I wanted one of 14 crystals of space group Immm that contain oxygen with a density of 6.7 g/cm³, within 0.2 g/cm³. The candidates were calculated one by one with PBE in VASP.

For each candidate, the mean atomic mass is already available:

| candidate | mean atomic mass (u) |
|---|---|
| Na2CrO2 | 26 |
| Li2PdO2 | 30 |
| SiGe2SnO8 | 35 |
| Hf3SiO8 | 58 |
| Mg2SnO3 | 36 |
| Mg4CdO5 | 29 |
| HfNb3O8 | 49 |
| La3Ge2N3O4 | 56 |
| Ca2Ni3O5 | 34 |
| CrReO4 | 50 |
| Mg2HgO3 | 50 |
| TiV3O8 | 27 |
| Hf3TiO8 | 59 |
| CuPb2O3 | 88 |

For crystals of space group Immm that contain oxygen, earlier results suggest that those with a higher mean atomic mass mostly have a higher density too. That helps narrow down which candidate to try. Starting with TiV3O8, the calculated density is 4.5 g/cm³. That's below the target. Next is HfNb3O8, whose mean atomic mass is higher at 49 u, and it gives 6.6 g/cm³. HfNb3O8 comes out at 6.6 g/cm³, which is close enough to 6.7 g/cm³. The search took two runs.